The question here is at which pressure the lattice parameter a of CaS (rock salt) reaches 5.546 Å, within 0.008 Å, and calculations with PET-MAD-S 1.6 in UPET 0.3.1 are used to answer it. The search is confined to the settings 0, 1.5, 3 and 6 GPa, since these are the only ones at which a run can be made.

Starting at 0 GPa, one obtains 5.706 Å. It is known that pressure usually shortens the lattice parameters. With the current value too high, this fixes the side on which the search must continue, and the run with 3 GPa returned 5.620 Å. On a linear estimate based on the last two runs the target lies at roughly 5.6 GPa. Of the settings available, 6 GPa comes closest, and there the result is 5.545 Å. This lies within the tolerance, and the search ends here.